Which of 9 crystals of space group C2 has a minimum direct gap of 1.17 eV, within 0.03 eV? I calculate the minimum direct gap candidate by candidate with PBE+D3(BJ) in GPAW. I use the known mean atomic mass of each candidate, given in this table:

```
candidate,mean atomic mass (u)
Li3AlGa2S6,31.63
InAgP2O6,38.06
SeS,55.52
Nb2BiSbCl16,54.19
TiCdCl6,46.62
ZnCdP2S6,43.21
Se5O,68.48
Zn2GeP2Cl2,48.03
ZrTiI8,115.43
```

Among crystals of space group C2, a higher mean atomic mass has mostly gone with a smaller minimum direct gap in earlier results. I let this guide my choice.

I start with InAgP2O6. Its minimum direct gap comes out as 1.76 eV. Too high. The next candidate has a higher mean atomic mass: Se5O (68.48 u). The result is 1.15 eV. At 1.15 eV, Se5O meets the target of 1.17 eV. I needed two runs.